# Finding the biaxial strain in the (100) plane at which SiGeN2O (P2_1) reaches a target minimum direct gap

The task is to bring the minimum direct gap of SiGeN2O (P2_1) to 5.021 eV, within 0.020 eV, by changing the biaxial strain in the (100) plane. Each run is an HSE06@PBE calculation in GPAW 26.7.0. Before these calculations, all structures had been relaxed with PBE. The choice is limited to -0.75, 0, +0.75 and +1.5 %. A run at a setting in between is not possible.

The first run, at +1.5 %, gives 4.950 eV. The first run used the setting at one end of the range, and its result was too low. Only settings on one side remain. The next run uses 0 % and gives 5.177 eV. The linear estimate from the last two runs is about +1.03 %. The closest setting we can use is +0.75 %. There the result is 5.069 eV. We end with the pair +0.75 % and +1.5 %. They are neighbours, and their results lie on either side of 5.021 eV. Neither is within the tolerance. The closer one is +0.75 %, at 5.069 eV. Along a straight line between the two results, the target would be reached at about +1.05 %.